Our task is to find the share of C replaced by P at which TaNbC2 (P-6m2) has a distance to the site's neighbours of 2.428 Å, within 0.009 Å. Calculations with PET-OMat-S, run in UPET, will answer it. We can carry out runs at 0, 5.56, 12.5 and 25 % and at no other settings.

The first run, at 25 %, gives 2.614 Å. An extreme setting was used first, and it produced a value above what we want. The search can only go one way from there. The next run, with 5.56 %, gives 2.409 Å.

The target is caught between 5.56 % and 25 %. A run at 12.5 %, in between, gives 2.432 Å. The run at 12.5 %, with 2.432 Å, meets the target, and we stop after three runs.